Search among 10 crystals of space group I-4 for a Debye temperature of 1017.34 K, tolerance 20.00 K. Each candidate run separately with PET-OMat-S in UPET 0.3.1.

Volume per atom of the candidates, from earlier calculations:

| candidate | volume per atom (Å³) |
|---|---|
| AlGa4As5 | 23.76 |
| LiIn2AgS4 | 24.27 |
| ZnCuAgSiTe4 | 29.00 |
| LiZnPO4 | 12.30 |
| Al2CuAgS4 | 20.10 |
| Zn4HgTe5 | 30.86 |
| MgCdSn2P4 | 25.86 |
| ZnAg2SiSe4 | 24.91 |
| Si4GeC5 | 10.80 |
| Si5PbN8 | 10.93 |

We pick using a trend seen before in crystals of space group I-4. Those with a larger volume per atom mostly have a lower Debye temperature. The trend is not assumed beyond crystals of space group I-4.

Began with LiZnPO4, which gives 424.90 K. Too low a result points to a smaller volume per atom, and Si4GeC5, at 10.80 Å³, is calculated next, yielding 1004.82 K. This is the one. We stop here.